### Tuning of Si5Ge7 (Cm) toward a target lattice parameter c by means of the share of Si replaced by In

The question addressed here is which share of Si replaced by In yields a lattice parameter c of 9.6593 Å for Si5Ge7 (Cm), within 0.0100 Å. It is answered by r2SCAN calculations in GPAW 26.7.0. Runs are possible at 0, 6.67, 10 and 20 % only, and no other settings were considered.

The initial run is performed at 6.67 % and gives 9.4536 Å. This value is too low. Since a single run does not show in which direction the setting must be changed, a second calculation is performed at 0 %, which gives 9.3964 Å. The last change moved the result away from the target. The setting is therefore changed in the opposite direction, to 20 %, which gives 9.6578 Å. This is within the tolerance of the target, 9.6593 Å, and the search was ended after three runs.